## Exercise: setting the mean nearest-neighbour distance of FePd (R-3m) by changing the thickness of a film with (11-20) faces

In this exercise, we look for the thickness of a film with (11-20) faces at which FePd (R-3m) has a mean nearest-neighbour distance of 2.5756 Å, to within 0.0007 Å. The calculations use MEAM in LAMMPS 22 Jul 2025. The available runs cover 5.4, 6.8, 8.1 and 9.5 Å, and no other settings.

Starting at 8.1 Å, we obtain 2.5820 Å.

Too high so far. Since one run says nothing about the direction, we add a run at 6.8 Å. It gives 2.5783 Å.

This is an improvement, but not yet enough, so we continue to 5.4 Å and get 2.5760 Å.

That is close enough to the target of 2.5756 Å, and we stop after three runs.